The question is at which biaxial strain in the (001) plane the density of CuSeS (Pca2_1) reaches 5.26 g/cm³, within 0.01 g/cm³, and PBE calculations in GPAW are used to find it. The choice is restricted to 0, +1, +2 and +3 %, since those are the only settings at which runs can be made.

Starting at 0 %, the calculation yields 5.34 g/cm³. The value so far is too high, and since stretching a crystal usually lowers its density, the next setting to try is +2 %, which gives 5.24 g/cm³. Since the target falls between the values at 0 % and +2 %, +1 % was chosen as the next point, which yields 5.29 g/cm³. The search ends without a match. Between +1 % and +2 %, two adjacent settings, the result passes through 5.26 g/cm³, but neither falls within the tolerance. The nearer of the two is +2 %, giving 5.24 g/cm³, and a linear estimate places the target near +1.6 %.